Target: maximum zone-centre phonon frequency without LO shift equal to 585.1 cm⁻¹ within 20.0 cm⁻¹, among 13 crystals of three elements. Method PET-MAD-S 1.6, code UPET, one candidate per run. The table lists the volume per atom for each candidate, from previous calculations.

```
candidate,volume per atom (Å³)
Mg3Te2Se (C2/m),24.32
Hf2SiC (Pmmn),15.58
Mg4AlSb (R-3m),24.97
Zn2TeSe (R3m),25.58
TaVS5 (Pm),20.89
CdPb5Te6 (C2/m),33.89
ZrRuSi2 (Pmc2_1),15.79
ZnPb3Te4 (R-3m),31.90
SnAs2S4 (Pnma),23.92
NbMoC2 (P4/mmm),10.86
TiTa3C3 (R3m),12.01
NbPF (Cmmm),16.31
Ge7SnPb4 (Cm),29.98
```

In crystals of three elements, the volume per atom and maximum zone-centre phonon frequency without LO shift have mostly moved in opposite directions in earlier results: a larger volume per atom, a lower maximum zone-centre phonon frequency without LO shift. That is used to pick the next candidate. The calculated maximum zone-centre phonon frequency without LO shift of NbPF, the first candidate, is 487.3 cm⁻¹. That is below target. Next is TiTa3C3, with a smaller volume per atom of 12.01 Å³. Result: 692.1 cm⁻¹. A linear estimate through the last two runs gives about 14.26 Å³ in volume per atom. The closest candidate not yet run is Hf2SiC, at 15.58 Å³. It gives 588.3 cm⁻¹. This crystal meets the target within the tolerance. Total: three runs.